The question here is which of 11 crystals of four elements has a minimum direct gap of 1.8 eV, to within 0.1 eV. I calculated the minimum direct gap of the candidates one after another with PBEsol, using SIESTA. The following table lists the mean atomic mass, already known for every candidate.

```
candidate,structure,mean atomic mass (u)
Cs2NaYBr6,Fm-3m,86
GaInAg2Te4,I-4,114
MgZn4PbS6,R3m,57
KZr2AlO6,Amm2,34
SrSc2ZrO6,R32,36
ScAl2BiO6,I-42m,40
Al3In2AsP4,R3m,51
Al2InSbAs2,Imm2,73
HfSiGeO6,P2,42
RbLiTa2O6,R32,55
ScNbPb2O6,P4/mmm,65
```

Earlier results for crystals of four elements show that those with a higher mean atomic mass mostly have a smaller minimum direct gap. I used this trend to guide the choice of candidates.

I started the search with MgZn4PbS6, whose minimum direct gap came out as 1.3 eV.

The result lies below the target, which calls for a lower mean atomic mass. I took Al3In2AsP4, at 51 u, and its calculation gave 1.8 eV.

This agrees with 1.8 eV within the tolerance, so no further candidates needed to be examined.